**BP (wurtzite): adjusting the pressure to reach a given band gap**

In this exercise we ask at which pressure the band gap of BP (wurtzite) reaches 0.850 eV, within 0.008 eV. We answer the question with WC calculations in FLEUR. All calculations start from structures that were relaxed with PBEsol in a previous step. For this task, the runs have been set up at 0, 1.5, 3 and 6 GPa and at no other settings.

We begin with a run at 0 GPa, which gives 0.876 eV.

Since the first run already sat at an end of the range and came out too high, the search can only move the other way. 1.5 GPa gives 0.835 eV.

Although the target of 0.850 eV lies between the results for 0 GPa and 1.5 GPa, which are neighbours among the available settings, neither result is close enough to count. The best we can report is 1.5 GPa, giving 0.835 eV. Interpolating linearly between the two results suggests that the target would be reached at about 1.0 GPa.